Identification of a crystal with a specified mean nearest-neighbour distance among crystals of space group Cm

The mean nearest-neighbour distance of 11 crystals of space group Cm is computed candidate by candidate at the rev-vdW-DF2 level in CP2K 2026.2 until a value of 2.14 Å within 0.03 Å is obtained.

Known values of the mean atomic mass are given for all candidates in the following table.

```
candidate   mean atomic mass (u)
As2SeS2                    58.59
Si3GeSnC                   47.93
NbSnSe2S2                  72.28
Zr2WMoN4                   64.78
ZrHf2Ti3N6                 56.32
Ge2Sb2Te5                 114.09
Ta3Nb2VN3                  91.29
Ni7PtSi8                   51.91
NbMoS4                     52.85
Ge5Se7S3                   67.48
InSbTe2Se                 114.15
```

Candidates are selected on the basis that, for crystals of space group Cm, earlier results mostly link a higher mean atomic mass with a larger mean nearest-neighbour distance. Ni7PtSi8 is calculated first and gives 2.29 Å. A lower mean atomic mass is sought next because the value is too high, and Si3GeSnC, with a mean atomic mass of 47.93 u, gives 2.15 Å. With this value, the target of 2.14 Å is reached, and this crystal was taken as the answer after two runs.